## Finding the shear strain between [11-20] and [1-100] that gives LaScAl2O6 (P-3m1) the wanted minimum direct gap

At what shear strain between [11-20] and [1-100] does the minimum direct gap of LaScAl2O6 (P-3m1) come to 3.526 eV, within 0.006 eV? This is settled by calculations with CP2K using PBEsol. The geometries entering these calculations stem from an earlier relaxation with r2SCAN. It should be kept in mind that the available settings are limited to 0, +1.12, +2.25 and +3.38 %.

At +2.25 %, the initial calculation yields 3.487 eV.

Being too low, the value calls for a second run to find the direction, and at +1.12 % this yields 3.529 eV.

The result is therefore close enough to the target, and the search concluded after two runs.

Between the calculated settings, exactly 3.526 eV would correspond to roughly +1.20 %.